Which of 10 crystals that contain iron has a net spin moment per atom of 2.038 μB, within 0.050 μB? To answer this, the net spin moment per atom of one candidate after another is calculated with vdW-DF-cx in SIESTA 5.4.2. The calculations start from structures that had previously been relaxed with PBEsol.

Previous calculations supply the density of states near the Fermi level of all candidates, as shown in the table below.

| candidate | structure | DOS within 0.2 eV of the Fermi level (states/eV per atom) |
|---|---|---|
| Al2FeIr | Heusler | 0.649 |
| GaFe2Sb | Pmn2_1 | 0.633 |
| SrCaFeBiO6 | F-43m | 0.262 |
| FeNiPdPt | R3m | 0.986 |
| Fe2NiCu | R-3m | 0.857 |
| FeMoB | P-62m | 0.555 |
| Fe3Pt | Cu3Au type | 1.148 |
| Fe2NiPt | R-3m | 0.883 |
| FeNiB | Ima2 | 0.789 |
| FePt3 | Cu3Au type | 1.112 |

Among crystals that contain iron, a higher density of states near the Fermi level has mostly gone together with a larger net spin moment per atom in earlier results, and the search uses this as a guide. We begin with Fe2NiPt, for which the calculation gives 1.594 μB. Since the last result is too low, FePt3 is chosen next for its higher density of states near the Fermi level of 1.112 states/eV per atom. The calculation gives 1.022 μB. Against the rule of thumb, FePt3 gave a value further from the target. The density of states near the Fermi level alone does not decide the outcome, and the search goes on. To raise the value toward the target, we move to a higher density of states near the Fermi level with Fe3Pt, whose density of states near the Fermi level is 1.148 states/eV per atom. Its result is 2.026 μB. The result falls within the tolerance, so this crystal is the one sought, found after three runs.